Calculations with LDA+SOC, run in Elk, were set up to find the pressure at which the Fermi velocity of Au (fcc) reached 13.185 ×10⁵ m/s, give or take 0.040 ×10⁵ m/s. Before these calculations, the crystal structures had been relaxed with PBEsol. Only a fixed set of settings was available for the simulations: 0, 4, 8 and 16 GPa.

The search began at 0 GPa, which gave 12.863 ×10⁵ m/s. Since the first run, at one end of the settings, had landed too low, the remaining candidates all lay on one side of it. The calculation at 4 GPa followed and returned 12.981 ×10⁵ m/s. A straight line through the last two runs reached the target at about 10.9 GPa. The nearest available setting was 8 GPa, which gave 13.091 ×10⁵ m/s. The change was in the right direction but too small, so 16 GPa was tried next and gave 13.290 ×10⁵ m/s. In the end the target of 13.185 ×10⁵ m/s was bracketed but not met. The results for the neighbouring settings 8 GPa and 16 GPa both fell outside the tolerance, with 8 GPa nearer at 13.091 ×10⁵ m/s. Joining them with a straight line gave an estimate of about 11.8 GPa for the point where the target would be reached.